For As3Se2S (P-3m1), we search for the pressure that yields a lattice parameter c of 8.3209 Å, allowing a deviation of 0.0900 Å. Each trial is a calculation with LDA in SIESTA. Runs can be made at 0, 5, 10, 15 and 20 GPa, but not at values in between or beyond these.

At 0 GPa, the initial run gives a value of 9.2134 Å.

The result up to this point is too high. It is known that pressure usually shortens the lattice parameters, so the setting has to be shifted accordingly, and with 10 GPa the calculation gives 8.0102 Å.

With the target enclosed by the runs at 0 GPa and 10 GPa, the next choice is 5 GPa, between these two settings. There the result is 8.3025 Å.

Since this is within the tolerance, no further runs are needed, and the search ends after three runs.

An interpolation between the runs places the setting for exactly 8.3209 Å at about 4.90 GPa.